Task for ZrFe2Si2 (I4/mmm): tune the biaxial strain in the (001) plane until the density of states near the Fermi level hits 0.926 states/eV per atom, within 0.020 states/eV per atom. All runs use r2SCAN in VASP. We take structures that were relaxed beforehand with PBEsol, not with the method of these calculations. The setup allows runs at -2.4, -1.2, 0, +1.2 and +2.4 % and at no other settings.

We start at −1.2 % and get 0.806 states/eV per atom. Below target, direction unknown. Second run at −2.4 %: 0.933 states/eV per atom. The result falls within the tolerance, and the search ends.